Screening crystals of space group C2/m for a target formation energy

The aim here is to find which of 11 crystals of space group C2/m has a formation energy of -0.637 eV/atom within 0.060 eV/atom, calculating the formation energy with PBEsol+D3 in SIESTA for one candidate at a time.

Previous calculations supply the mean nearest-neighbour distance for all candidates, listed in the table that follows.

```
candidate   mean nearest-neighbour distance (Å)
LiAsBr4                                  2.6595
Sr2Sb2S3O2                               2.3367
Sb4Te3Se3                                2.8949
In4Se3S                                  2.6073
BaSrCd4P4                                2.7079
Ca6Si2SO                                 2.5047
MgZnCl4                                  2.4650
MgCdCl4                                  2.5380
SiSn3O8                                  1.9103
SiGe3O8                                  1.8326
Al2O3                                    1.7904
```

The choice of candidates was guided by a trend seen earlier for crystals of space group C2/m: where the mean nearest-neighbour distance is larger, the formation energy is mostly higher as well. The first candidate is SiSn3O8, whose formation energy comes out as -1.920 eV/atom. Being too low, the result leads to Ca6Si2SO, a candidate with a larger mean nearest-neighbour distance of 2.5047 Å. Its calculation gives -1.384 eV/atom. Since the result lies below the target, the next candidate has a larger mean nearest-neighbour distance. It is Sb4Te3Se3, at 2.8949 Å, and it gives -0.190 eV/atom. A linear estimate from the two latest results places the target near a mean nearest-neighbour distance of 2.7488 Å, so BaSrCd4P4, whose mean nearest-neighbour distance of 2.7079 Å is the closest among those remaining, is next. It gives -0.646 eV/atom. This is the crystal the search was looking for, so no further candidates were examined.